Which of 13 crystals that contain chlorine has a minimum direct gap of 5.479 eV, to within 0.200 eV? Each candidate is calculated in turn with HSE06 in VASP. Before these calculations, the structures had been relaxed using r2SCAN+D3(BJ).

For each candidate, the mean atomic mass is known in advance:

| candidate | mean atomic mass (u) |
|---|---|
| Rb2CaH2Cl2 (P4/mmm) | 40.56 |
| CdCl2 (R-3m) | 61.10 |
| ZrTiP2Cl2 (Pm) | 45.32 |
| CuBiTeCl2 (Cmcm) | 94.21 |
| CuBiSeCl2 (Cmcm) | 84.48 |
| Cs2CaH2Cl2 (P4/mmm) | 54.12 |
| ZrNCl (R-3m) | 46.89 |
| Na2CaH2Cl2 (P4/mmm) | 22.71 |
| LiBiSCl2 (Cmcm) | 63.78 |
| BiSCl (Pnma) | 92.16 |
| ScCl3 (R-3) | 37.83 |
| CaMg2Cl6 (C2/m) | 33.49 |
| MgCl2 (R-3m) | 31.74 |

For crystals that contain chlorine, previous results suggest that the minimum direct gap is mostly smaller when the mean atomic mass is higher, and the candidates are chosen with this in mind.

The first calculation, for LiBiSCl2, gives a minimum direct gap of 3.234 eV. Since this lies below the target, the next candidate is MgCl2, with a lower mean atomic mass of 31.74 u. It gives 7.032 eV. The last two results, joined by a straight line, reach the target at a mean atomic mass of approximately 44.84 u. The next candidate is therefore ZrTiP2Cl2 (45.32 u), giving 2.319 eV. A linear estimate from the last two results points to a mean atomic mass of roughly 36.21 u. The closest remaining candidate is ScCl3, at 37.83 u, which gives 5.396 eV. With this result the crystal sought has been found, and the search ends.